Selection by minimum direct gap among crystals that contain silicon

The minimum direct gap of 15 crystals that contain silicon is computed candidate by candidate at the r2SCAN+rVV10 level in VASP until a value of 3.0 eV within 0.2 eV is obtained. All calculations were carried out on structures previously relaxed with PBEsol. For every candidate, the mean atomic mass is already available and is listed below.

| candidate | structure | mean atomic mass (u) |
|---|---|---|
| HfSi3O8 | C2 | 33 |
| SiGe4Sn | C2 | 73 |
| Al2SiGeO7 | Cm | 24 |
| Si2GeSnO8 | Pmmm | 31 |
| SiGe2SnO8 | Pmmm | 35 |
| Hf5SiN8 | I-4 | 74 |
| TiSi2N4 | R3m | 23 |
| SnGeSiC | Pmn2_1 | 58 |
| Si3N4 | Fd-3m | 20 |
| Si9Ge | R3m | 33 |
| Si3Ge4Sn | P-43m | 62 |
| SiGeO4 | I4_1md | 27 |
| Si3GeO8 | C2 | 24 |
| SiGe3 | P-6m2 | 61 |
| Si7Sn5 | Cm | 66 |

Earlier results for crystals that contain silicon show that a higher mean atomic mass mostly goes with a smaller minimum direct gap, and this trend is used to guide the choice of candidates.

For SiGe3, chosen as the starting candidate, the minimum direct gap is found to be 0.6 eV.

The result lies below the target, and the next candidate is therefore SiGe2SnO8, whose mean atomic mass is lower at 35 u. A value of 2.3 eV is obtained.

As the result is too low, SiGeO4 is calculated next, its mean atomic mass of 27 u being lower. It yields 3.8 eV.

The target is estimated at a mean atomic mass of about 31 u by a straight line through the last two points, and Si2GeSnO8, with 31 u, is the closest remaining choice. It gives 3.1 eV.

The target of 3.0 eV is thus met by this crystal, and no further candidates were examined.